In this part we want to find which of 14 crystals of four elements has a band gap of 3.6 eV, within 0.2 eV. The band gap is calculated for one candidate at a time with HSE06 in VASP.

Here are the mean nearest-neighbour distances of all the candidates, as found in earlier calculations.

```
candidate           mean nearest-neighbour distance (Å)
Al3Ga2InAs6 (P3m1)                                 2.47
MgZrInIr (F-43m)                                   2.85
GaBiTeO6 (P312)                                    1.98
TaNbIn2O8 (P2)                                     1.95
In2CuSbSe2 (I-4m2)                                 2.59
AlCdAsSe (R3m)                                     2.48
Al2GaAg3S6 (P31m)                                  2.41
Zn4SiGeO8 (I-4)                                    1.77
Ba2TaBiO6 (C2/m)                                   2.17
LaYSi2O7 (C2/c)                                    1.75
MgCu2GeSe4 (I-4)                                   2.42
AlGaCu2Te4 (Pc)                                    2.61
Mg2Al3GaO8 (R-3m)                                  1.93
LaAlCu2O4 (C2/m)                                   1.90
```

Our choice was guided by earlier results for crystals of four elements, where those with a larger mean nearest-neighbour distance mostly have a smaller band gap.

The first candidate is Al2GaAg3S6, and its band gap comes out as 2.5 eV. Since this is too low, the next candidate should have a smaller mean nearest-neighbour distance. We chose Ba2TaBiO6 (2.17 Å) and got 3.5 eV. Since this is within the tolerance of the target, we can stop here.